We seek the biaxial strain in the (0001) plane at which ZrO (P-62m) has a density of 6.844 g/cm³, to within 0.009 g/cm³. The density is calculated with PET-MAD-S 1.6 using UPET. Consider only 0, +0.5, +1 and +1.5 %, since runs at any other setting are not possible here.

The first run, at +0.5 %, gives 6.816 g/cm³. The value so far is too low. Since stretching a crystal usually lowers its density, the next setting is 0 %. It gives 6.862 g/cm³. The search ends without a setting that meets the target 6.844 g/cm³. The results for the neighbouring settings 0 % and +0.5 % bracket it, yet both lie outside the tolerance. Setting 0 % comes closest, with 6.862 g/cm³. By linear interpolation, the target would be reached at about +0.20 %.